**Searching over biaxial strain in the (0001) plane for a target mean nearest-neighbour distance in Ge3N4 (P31c)**

The aim here is to find the biaxial strain in the (0001) plane that gives Ge3N4 (P31c) a mean nearest-neighbour distance of 1.818 Å, within 0.001 Å. I ran the calculations with LDA in the unnamed plane-wave code. Runs can be done at -0.5, 0, +0.5 and +1 % and at no other setting.

I started at 0 %, which gave 1.821 Å. At this point the result was too high. It is known that stretching a crystal usually moves its atoms apart, and that told me which side to search on. The next setting was -0.5 %, with a result of 1.818 Å. Since this lies within the tolerance, no further runs were needed. The search took two runs in total.